This search seeks the pressure for which the mean nearest-neighbour distance of SiO2 (Cc) equals 1.6115 Å within 0.0006 Å. All runs are PBEsol calculations in Quantum ESPRESSO 7.5. Only the settings 0, 2, 4 and 6 GPa are available for calculation.

The first run, at 0 GPa, gives 1.6161 Å. The last result was too high. The relevant physical fact is that pressure usually brings the atoms closer together. Accordingly, 2 GPa was chosen next. This run gave 1.6130 Å. The target has not yet been reached in this direction. The next run is at 4 GPa and gives 1.6102 Å. The settings 2 GPa and 4 GPa are neighbours among those available. The target of 1.6115 Å lies between their results. Neither result is within the tolerance. The closer one comes from 4 GPa, with 1.6102 Å. A straight line between the two results reaches the target at about 3.1 GPa.